For FeO (rock salt), the pressure was sought at which the volume per atom equals 9.65 Å³, within 0.02 Å³. The answer was obtained from PBEsol calculations in the unnamed plane-wave code. Calculations are restricted to the settings -2, -1, 0, 1.8, 4.2, 30, 45 and 60 GPa, and no others can be run.

A value of 9.57 Å³ was obtained from the first run, at 0 GPa. So far the value is too low. The next setting, -1 GPa, was picked on the side indicated by the fact that pressure lowers the volume per atom, and it gave 9.61 Å³. A linear estimate from the last two runs puts the target at about -2.0 GPa, so the nearest setting available, -2 GPa, was used next. It gave 9.66 Å³. The tolerance is met by this value, so the search was concluded.